**Search over biaxial strain in the (0001) plane for a given density of SiSn (wurtzite)**

For SiSn (wurtzite), the biaxial strain in the (0001) plane is varied until the density is within 0.008 g/cm³ of 4.597 g/cm³. The runs use LDA in CP2K 2026.2. The available settings are limited to 0, +0.75, +1.5 and +2.25 %.

A first run at 0 % yields 4.714 g/cm³. The value so far is too high. Since stretching a crystal usually lowers its density, the next setting is +1.5 %, which gives 4.598 g/cm³. This meets the target within the tolerance. The search ends after two runs.